### Locating the share of Sb replaced by As at which AlGa2Sb3 (Cm) attains a target formation energy

Objective: the share of Sb replaced by As at which AlGa2Sb3 (Cm) has a formation energy of -0.30 eV/atom, to within 0.01 eV/atom. Method: PET-OMAD-S as implemented in UPET. Calculations are available only at the following settings: 0, 33.3, 66.7, 83.3 and 100 %.

Starting at 66.7 %, the calculation returns -0.26 eV/atom. Too high. To determine the trend, a second run is made at 100 %, yielding -0.35 eV/atom. A linear fit to the two most recent results places the target near 82 %. At 83.3 %, the nearest setting available, the result is -0.30 eV/atom. As this is within tolerance of the target value, no further runs are needed.